I go through 13 crystals of space group R-3m one by one, calculating the transverse speed of sound with GFN1-xTB in tblite, until one is within 0.200 km/s of 5.970 km/s. The candidates with their known mean atomic mass:

```json
[
  {"candidate": "TiSi5N8", "mean atomic mass (u)": 21.5},
  {"candidate": "SiGe", "mean atomic mass (u)": 50.4},
  {"candidate": "ZrSi5N8", "mean atomic mass (u)": 24.6},
  {"candidate": "SiC", "mean atomic mass (u)": 20.0},
  {"candidate": "HfSi5N8", "mean atomic mass (u)": 30.8},
  {"candidate": "Nb4Se3", "mean atomic mass (u)": 86.9},
  {"candidate": "Si5SnN8", "mean atomic mass (u)": 26.5},
  {"candidate": "SiSn4", "mean atomic mass (u)": 100.6},
  {"candidate": "Cu2ICl", "mean atomic mass (u)": 72.4},
  {"candidate": "Si3Sn", "mean atomic mass (u)": 50.7},
  {"candidate": "Ti4VC5", "mean atomic mass (u)": 30.2},
  {"candidate": "AlP", "mean atomic mass (u)": 29.0},
  {"candidate": "Ti5C2N3", "mean atomic mass (u)": 30.5}
]
```

I go by a trend from earlier results for crystals of space group R-3m: the ones with a higher mean atomic mass mostly have a lower transverse speed of sound.

The first crystal I calculate is TiSi5N8, with a transverse speed of sound of 6.368 km/s. Too high. I switch to a higher mean atomic mass, choosing Si5SnN8 at 26.5 u: 6.047 km/s. This is the crystal sought. Search finished after two runs.